### Target volume per atom of Al2CoNi (Cmmm): search over biaxial strain in the (001) plane

Which biaxial strain in the (001) plane gives Al2CoNi (Cmmm) a volume per atom of 11.46 Å³, within 0.01 Å³? This is determined with PBEsol in VASP 6.6.1. Calculations can be run at -0.5, 0, +0.5 and +1 % only.

At 0 % the result is 11.51 Å³. The value so far is too high. Since stretching a crystal usually gives it more volume, the next run uses -0.5 %, which gives 11.46 Å³. With 11.46 Å³, the run at -0.5 % meets the target after two runs.